For SiGeO4 (Imm2), the pressure is varied until the mean nearest-neighbour distance equals 1.6327 Å within 0.0007 Å. All runs use PET-OMat-S in UPET. No settings other than 0, 2.5, 5 and 7.5 GPa are available for runs.

The first run is made at 5 GPa. Result: 1.6372 Å.
The value so far is too high. Since pressure usually brings the atoms closer together, 7.5 GPa was run next. It gave 1.6331 Å.
This is within the tolerance of the target, and the search ends.